We want the pressure at which Si4Ge2Sn3C5 (Cm) has a volume per atom of 15.686 Å³, within 0.030 Å³. The calculations for this are done with PET-OMat-S in UPET. For this question, the runs are limited to 0, 1.5, 3 and 4.5 GPa. Other settings cannot be computed here.

We start at 4.5 GPa and get 15.025 Å³.

The value so far is too low. Since pressure lowers the volume per atom, the next run uses 1.5 GPa, and it gives 15.463 Å³.

The linear estimate from the last two runs is about 0.0 GPa. The closest setting we can use is 0 GPa, which gives 15.700 Å³.

This falls within the tolerance, so the search is finished.